# Screening crystals that contain sulfur by band gap

Among 14 crystals that contain sulfur, we look for one with a band gap of 1.369 eV, to within 0.050 eV. Candidates are calculated one after another with HSE06@PBE in GPAW 26.7.0. The crystal structures had been relaxed with r2SCAN+D3(BJ) before these calculations. The table below lists the mean atomic mass of every candidate, known beforehand.

| candidate | structure | mean atomic mass (u) |
|---|---|---|
| W3MoTe2S6 | Pm | 91.3 |
| Ga8Te4Se3S | P3m1 | 83.6 |
| Pt2Sn2SeS7 | Cm | 77.6 |
| InS | R3m | 73.4 |
| W2SeS3 | P2_1/m | 90.5 |
| Sn3Se4S2 | Cm | 81.8 |
| MoSeS | P-3m1 | 69.0 |
| Sn3Se4S2 | P-1 | 81.8 |
| In4TeSeS2 | Cm | 91.2 |
| Hg4TeSO8 | P2 | 77.9 |
| Ga6Te2Se3S | Cm | 78.5 |
| W4Se7S | P3m1 | 110.0 |
| In4Se3S3 | P2/m | 79.2 |
| ZnGa2S4 | I-4 | 47.6 |

The choice of candidate rests on a trend from earlier results for crystals that contain sulfur. Those with a higher mean atomic mass mostly show a smaller band gap.

1. Starting with Ga6Te2Se3S, the band gap comes out as 1.479 eV.
2. Above the target: the next choice is Sn3Se4S2 (Cm), with a higher mean atomic mass of 81.8 u, giving 1.390 eV.

This is the crystal sought. It was found after two runs.